## Screening crystals that contain selenium for a target band gap

The question is which of 14 crystals that contain selenium has a band gap of 0.773 eV, within 0.040 eV. The band gap is calculated one candidate at a time with BLYP in Quantum ESPRESSO. All calculations start from structures that r2SCAN had already relaxed. The following table gives the mean atomic mass of all candidates. These values were available before the search.

```
candidate    structure  mean atomic mass (u)
Pd3Bi2Se2         C2/m                   128
SnPb4Se2S3        I4mm                   120
HgPb2Se3          Immm                   142
Cd4SeS3           Amm2                    78
CdPbSe2           P3m1                   119
Zn5TeSeS3         Imm2                    63
GeBi2Te2Se2       R-3m                   129
HfSiSe4       I4_1/amd                    87
SnSe         rock salt                    99
Zn2SeS              Cm                    60
PdTeSe            P3m1                   104
Cd4Te3Se          Amm2                   114
Cd2SeS            P3m1                    84
Cd2SeS              Cm                    84
```

Within crystals that contain selenium, the mean atomic masses and band gaps from earlier results mostly move in opposite directions. A higher mean atomic mass thus points to a smaller band gap. This guides which candidate is tried next.

Candidate one is Cd4Te3Se. Its calculated band gap is 0.297 eV. This is too low. A crystal with a lower mean atomic mass is next: HfSiSe4, with 87 u. It gives 0.781 eV. This matches the target of 0.773 eV within the tolerance. It is the crystal that was sought.